### Screening crystals of space group P-6m2 by Young's modulus

We search 11 crystals of space group P-6m2 for one with a Young's modulus of 231.12 GPa, within 9.00 GPa, and calculate the Young's modulus with MACE-MPA-0 in MACE for one candidate at a time. The table shows the volume per atom of every candidate, taken from earlier calculations.

```json
[
  {"candidate": "LaYAu2O4", "volume per atom (Å³)": 18.3},
  {"candidate": "NbCo6W", "volume per atom (Å³)": 11.9},
  {"candidate": "In2Ni3Ag", "volume per atom (Å³)": 17.2},
  {"candidate": "Sc2AlGaO6", "volume per atom (Å³)": 11.0},
  {"candidate": "Cr3Co3Bi2", "volume per atom (Å³)": 15.2},
  {"candidate": "MnFe2Pd", "volume per atom (Å³)": 12.5},
  {"candidate": "Fe3Cu3Sn2", "volume per atom (Å³)": 14.3},
  {"candidate": "CuRu3", "volume per atom (Å³)": 13.5},
  {"candidate": "Ti4AlCdC2", "volume per atom (Å³)": 14.5},
  {"candidate": "Ca3ZnO4", "volume per atom (Å³)": 15.6},
  {"candidate": "Zr6AlSiC4", "volume per atom (Å³)": 15.6}
]
```

For crystals of space group P-6m2, earlier results show that the Young's modulus mostly falls as the volume per atom rises, with a larger volume per atom giving a lower Young's modulus. This steers the search.

1. The first candidate is In2Ni3Ag, and its Young's modulus comes out at 106.54 GPa.
2. To bring the value up, we take Fe3Cu3Sn2, a crystal with a smaller volume per atom of 14.3 Å³. The result is 105.08 GPa.
3. Against the rule of thumb, Fe3Cu3Sn2 takes us further from the target. The volume per atom is clearly not all that counts, and we go on. To bring the value up, we take Sc2AlGaO6, a crystal with a smaller volume per atom of 11.0 Å³. The result is 228.45 GPa.

This is the crystal in question, and the search ends after three runs.